We search 9 crystals of four elements for a band gap of 1.95 eV within 0.10 eV, running RPBE in GPAW 26.7.0 on one candidate after another. A prior PBE relaxation fixes the structures used here. Each candidate's mean atomic mass is already known and appears below.

\begin{tabular}{lr}
\hline
candidate & mean atomic mass (u) \\
\hline
AlGaInSb3 (P3m1) & 96.1 \\
ZnCdSn4O6 (Cm) & 62.4 \\
Cs2RbYF6 (Fm-3m) & 55.4 \\
Ga2In4As3P3 (Cm) & 76.4 \\
YAl2GaN4 (Cmmm) & 33.6 \\
ZrNbCN (P3m1) & 52.5 \\
WMo2TeO12 (I4mm) & 43.5 \\
Mg2WMoO8 (C2) & 38.0 \\
Li3LaCS (P3m1) & 34.0 \\
\hline
\end{tabular}

Earlier results show a trend within crystals of four elements. A higher mean atomic mass mostly comes with a smaller band gap, which points to the next candidate.

Starting with Li3LaCS, we obtain 1.65 eV.

The result falls short of the target. We move to a lower mean atomic mass and take YAl2GaN4 (33.6 u), which yields 1.93 eV.

That value meets the target, which identifies this crystal and ends the search.